Search over biaxial strain in the (111) plane for Li2Zn3Te4 (P-43m). Target volume per atom: 26.38 Å³ ± 0.05 Å³. Method PBEsol, program VASP. The grid of settings is fixed at -1.6, -0.8, 0, +0.8 and +1.6 %, so every run has to use one of these.

At -1.6 % the result is 25.45 Å³. As stretching a crystal usually gives it more volume, a value that is too low calls for a step toward 0 %. That run gives 25.99 Å³. A straight line through the last two runs reaches the target near +1.16 %. Nearest available setting +0.8 % gives 26.26 Å³. The last step helped but fell short. Going on to +1.6 % gives 26.53 Å³. The target of 26.38 Å³ is bracketed by the neighbouring settings +0.8 % and +1.6 %, yet both results miss the tolerance. The nearer one is +0.8 %, giving 26.26 Å³. A straight line between them reaches 26.38 Å³ at about +1.16 %. No available setting meets the target.